Which share of Al replaced by Sc gives AlN (wurtzite) a Poisson's ratio of 0.3143, within 0.0020? This is determined with PBEsol in VASP. The available settings are limited to 0, 25, 50, 75 and 100 %.

A first run at 25 % yields 0.3049. The result lies below the target, and a single run gives no direction. The run at 0 % gives 0.2528.

That step went the wrong way. Reversing to 75 % gives 0.3144. This is within the tolerance. The search is complete after three runs.

The table below gives every run in order of execution.

| share replaced (%) | Poisson's ratio |
|---|---|
| 25 | 0.3049 |
| 0 | 0.2528 |
| 75 | 0.3144 |